# Finding the biaxial strain in the (001) plane at which InAg6Si (P4/mmm) reaches a given volume per atom

At which biaxial strain in the (001) plane does InAg6Si (P4/mmm) have a volume per atom of 17.05 Å³, within 0.01 Å³? The calculations below, done with PBEsol in VASP, answer this. Settings other than 0, +0.5, +1 and +1.5 % cannot be run.

The first run, at 0 %, gives 16.90 Å³. The value so far is too low. Since stretching a crystal usually gives it more volume, the next run was +0.5 %, which gave 16.96 Å³. The last step went the right way but not far enough, so the next run is at +1.5 %, further on. It gives 17.05 Å³. The result is within the tolerance. The search is finished after three runs.